Target: a density of 5.73 g/cm³ for Si2GeSnO8 (Imm2), with a tolerance of 0.01 g/cm³. We vary the pressure and calculate each case with rigid-ion Morse in LAMMPS. Any run has to use one of 0, 5, 10 and 15 GPa. Settings in between are not available.

Starting from 0 GPa, we obtain 5.45 g/cm³.

So far the result is too low. The physics helps here: pressure raises the density. Following that, we run 5 GPa and obtain 5.55 g/cm³.

From the last two runs, a straight line gives about 14.0 GPa. Closest available is 15 GPa, which gives 5.73 g/cm³.

That is inside the tolerance. No further runs are needed.